The task is to find, among 15 crystals of four elements, a crystal whose minimum direct gap is 2.888 eV within 0.100 eV. Each candidate is calculated in turn with PBE, using CP2K 2026.2.

From earlier calculations, the formation energy of each candidate is already known, as listed below.

| candidate | structure | formation energy (eV/atom) |
|---|---|---|
| ZrTiGe2O8 | Immm | -2.3309 |
| LaLu2AlO6 | P3m1 | -3.0284 |
| NaNbSb2O6 | P4mm | -1.5944 |
| LuYIn2O6 | I-42m | -2.1353 |
| Al4GaIn2P7 | Imm2 | -0.4976 |
| Sr2NbBiO6 | I4/m | -2.4232 |
| CdPb2SeS2 | P3m1 | -0.5587 |
| TaCu3Se2S2 | Cmm2 | -0.6097 |
| Zr2HfSiO8 | C222 | -3.1356 |
| CaLi3MnP3 | R-3 | -0.6575 |
| GaIn3AsP3 | Pmm2 | -0.2908 |
| Ga3In2As2P3 | Cm | -0.3301 |
| WSi2PbO8 | Pm | -1.9990 |
| Sc2GaInS6 | R3 | -1.1518 |
| CaZnGe2O6 | P4/mmm | -1.4890 |

In earlier results for crystals of four elements, those with a higher formation energy have mostly had a smaller minimum direct gap, so we choose candidates with this in mind.

The search opens with Sc2GaInS6, which gives 1.022 eV. The target has not been reached, and so the next choice is Zr2HfSiO8, with a lower formation energy (-3.1356 eV/atom). This gives 3.350 eV. A straight line through the last two results puts the target at a formation energy of about -2.7419 eV/atom. Of the candidates left, LaLu2AlO6 (-3.0284 eV/atom) comes nearest, and it gives 2.930 eV. With this result we have found the crystal sought, and the search ends.